**Effect of share of Pb replaced by Sr on the volume per atom of PbF2 (fluorite), with a target value in view**

At which share of Pb replaced by Sr does the volume per atom of PbF2 (fluorite) reach 16.266 Å³, within 0.050 Å³? I answer this with PBEsol calculations in VASP 6.6.1. The settings I can compute are limited to 0, 25, 50, 75 and 100 %.

My first run is at 25 %. It gives 16.788 Å³. The value is above the target. To find the direction, I run a second point at 75 %, which gives 16.250 Å³. The value is close enough to 16.266 Å³, so I end the search after two runs.